### Choosing among crystals of two elements by their densities of states near the Fermi level

The task is to find, among 12 crystals of two elements, one whose density of states near the Fermi level is 0.14 states/eV per atom to within 0.02 states/eV per atom. Each candidate is calculated separately with RPBE+D3 in GPAW 26.7.0.

For each candidate the mean nearest-neighbour distance is already known from earlier calculations:

<table>
<tr><th>candidate</th><th>structure</th><th>mean nearest-neighbour distance (Å)</th></tr>
<tr><td>GaP</td><td>rock salt</td><td>2.5797</td></tr>
<tr><td>InSe</td><td>zinc blende</td><td>2.8506</td></tr>
<tr><td>Ga2Au</td><td>antifluorite</td><td>2.6648</td></tr>
<tr><td>Al2Au</td><td>antifluorite</td><td>2.6033</td></tr>
<tr><td>LaB6</td><td>Pm-3m</td><td>1.8553</td></tr>
<tr><td>SiC</td><td>NiAs type</td><td>2.0389</td></tr>
<tr><td>In2Au</td><td>antifluorite</td><td>2.8839</td></tr>
<tr><td>GaSe</td><td>rock salt</td><td>2.7577</td></tr>
<tr><td>SiC</td><td>Cm</td><td>1.7526</td></tr>
<tr><td>SiC</td><td>WC type</td><td>2.0912</td></tr>
<tr><td>GaSe</td><td>zinc blende</td><td>2.6698</td></tr>
<tr><td>Be2Si</td><td>antifluorite</td><td>2.2729</td></tr>
</table>

The choice is guided by earlier results for crystals of two elements, in which a larger mean nearest-neighbour distance mostly comes with a higher density of states near the Fermi level. The first candidate is GaSe (rock salt), with a density of states near the Fermi level of 0.43 states/eV per atom. The value exceeds the target, which points to a crystal with a smaller mean nearest-neighbour distance. SiC (WC type) has 2.0912 Å, and its calculation gives 0.28 states/eV per atom. The result is above the target. We therefore turn to a crystal with a smaller mean nearest-neighbour distance, namely LaB6 (1.8553 Å), and obtain 0.13 states/eV per atom. The search is therefore complete after three runs, and this crystal is the answer.